Task: among 9 crystals of space group P-3m1, identify one whose maximum zone-centre phonon frequency without LO shift is 342.1 cm⁻¹ to within 20.0 cm⁻¹. The maximum zone-centre phonon frequency without LO shift is obtained with MACE-MPA-0 calculations in MACE, one crystal at a time. For every candidate the mean atomic mass is known in advance:

```json
[
  {"candidate": "Fe3Co4Ni2Si3", "mean atomic mass (u)": 50},
  {"candidate": "ScInCu2O4", "mean atomic mass (u)": 44},
  {"candidate": "K2BaS2", "mean atomic mass (u)": 56},
  {"candidate": "Zr2CN4", "mean atomic mass (u)": 36},
  {"candidate": "LaYO3", "mean atomic mass (u)": 55},
  {"candidate": "LuScTi2O6", "mean atomic mass (u)": 41},
  {"candidate": "Na2AgI3", "mean atomic mass (u)": 89},
  {"candidate": "NbAlTe2", "mean atomic mass (u)": 94},
  {"candidate": "HgPt2S3", "mean atomic mass (u)": 114}
]
```

In earlier results for crystals of space group P-3m1, the mean atomic mass and maximum zone-centre phonon frequency without LO shift mostly move in opposite directions, a higher mean atomic mass going with a lower maximum zone-centre phonon frequency without LO shift. This shapes the choice. First, Zr2CN4: 2037.8 cm⁻¹. Since the value exceeds the target, we choose a higher mean atomic mass: HgPt2S3 (114 u), which gives 329.9 cm⁻¹. That is close enough to the target, so this crystal is the answer.